CoNiO2 (R-3m): finding the strain along [0001] under uniaxial stress that gives the wanted Fermi velocity

The task: find the strain along [0001] under uniaxial stress at which CoNiO2 (R-3m) has a Fermi velocity of 1.385 ×10⁵ m/s, within 0.008 ×10⁵ m/s. We use LDA in FLEUR MaX-R8.1 for each run. The geometry of each crystal was relaxed earlier, using PBEsol. The calculations can be done at -0.75, 0, +0.75 and +1.5 %. No other settings are available.

We start at 0 %. The result is 1.444 ×10⁵ m/s. This is above the target. One point alone shows no direction, so we add a run at +0.75 %. It gives 1.499 ×10⁵ m/s.

From the last two runs, a linear estimate puts the target at about -0.80 %. We take -0.75 %, the closest available. It gives 1.384 ×10⁵ m/s. This is close enough to the target of 1.385 ×10⁵ m/s, and we stop after three runs.